Search over the pressure for a target mean nearest-neighbour distance of K2CuBiBr6 (Fm-3m)

For K2CuBiBr6 (Fm-3m), the pressure giving a mean nearest-neighbour distance of 2.85 Å (within 0.01 Å) is determined by a series of PBE runs in GPAW 26.7.0. Calculations are available for 0, 1, 2 and 4 GPa only.

At 0 GPa, the first run yields 2.92 Å. The result is too high, and pressure usually brings the atoms closer together. The next setting is therefore 2 GPa, for which 2.85 Å is obtained. With 2.85 Å at 2 GPa, the target is reached, and the search is completed after two runs.